Finding a target effective hole mass among crystals of three elements

Here we have 12 crystals of three elements. We want one whose effective hole mass is 0.22 mₑ, give or take 0.02 mₑ. The runs use PBE in Quantum ESPRESSO 7.5, one candidate at a time. Below is the band gap of each candidate, as found in earlier calculations.

| candidate | band gap (eV) |
|---|---|
| Zr3Hf2O10 (R-3m) | 3.432 |
| CuAgBr2 (P3m1) | 0.373 |
| Li4SO (P-43m) | 2.718 |
| NaAg4I5 (C2/m) | 1.268 |
| LiZnP (half-Heusler) | 1.339 |
| Mg5Te2S3 (I-4m2) | 1.936 |
| Sc4InN5 (I4/m) | 1.008 |
| Pb2SeS (Pmm2) | 0.474 |
| Sc2Ge2Te5 (Cm) | 0.682 |
| CdZnS2 (P-4m2) | 1.342 |
| MgZnO2 (P-4m2) | 1.921 |
| Sc5AlN6 (P31m) | 0.767 |

The band gap helps us here. In earlier results for crystals of three elements, crystals with a larger band gap mostly also had a larger effective hole mass.

We start with Li4SO. The result is 1.76 mₑ. This is too high. So we pick a crystal with a smaller band gap: Pb2SeS, with 0.474 eV. It gives 0.13 mₑ. A linear estimate through the two most recent results gives a band gap of about 0.598 eV. Of the candidates still available, Sc2Ge2Te5 lies nearest at 0.682 eV, and its result is 0.21 mₑ. The result is close enough to 0.22 mₑ, and the search stops here.